What pressure gives Sr2PtS2O2 (Imm2) the lattice parameter c we want?

The question here is which pressure brings the lattice parameter c of Sr2PtS2O2 (Imm2) to 13.901 Å, within 0.020 Å. We answer it with PBE calculations in VASP 6.6.1. Only 0, 3, 6 and 9 GPa are available as settings for the runs.

To begin with, a run at 0 GPa gives 14.159 Å.

The value so far is too high. Since pressure usually shortens the lattice parameters, the next setting to try is 3 GPa, which gives 14.013 Å.

The last two runs, joined by a straight line, reach the target at roughly 5.3 GPa. So the next run is at 6 GPa, the nearest setting available, giving 13.889 Å.

That does it. At 6 GPa, the result of 13.889 Å meets the target of 13.901 Å, after three runs.